## Finding the pressure that gives Co2Cu (I4/mcm) a wanted density

Using MEAM in LAMMPS 22 Jul 2025, the density of Co2Cu (I4/mcm) is calculated at several values of the pressure until it comes to 8.528 g/cm³, within 0.030 g/cm³. Possible runs are restricted to the settings 0, 3, 6, 9 and 12 GPa.

At 0 GPa the result is 7.988 g/cm³. Current value: too low. Because pressure raises the density, the search moves toward 3 GPa. Result: 8.133 g/cm³. Drawing a straight line through the last two points puts the target near 11.2 GPa. We run at 12 GPa, the closest setting, and get 8.519 g/cm³. The result falls within the tolerance. No further runs are needed.